**Reaching a chosen volume per atom in AlBN2 (P-4m2) by adjusting the biaxial strain in the (110) plane**

Using MACE 0.3.16 at the MACE-MPA-0 level, we search for the biaxial strain in the (110) plane that brings the volume per atom of AlBN2 (P-4m2) to 8.21 Å³ within 0.01 Å³. Within this study, simulations are restricted to -1, 0, +1 and +2 %.

We start at +2 % and obtain 8.28 Å³. Physical reasoning sets the next step: stretching a crystal usually gives it more volume. As the value is too high, the search continues at 0 % and obtains 8.15 Å³. Next comes +1 %, the setting closest to the linear estimate of about +0.9 %. It gives 8.22 Å³. This value is within the tolerance, and the search stops here after three runs.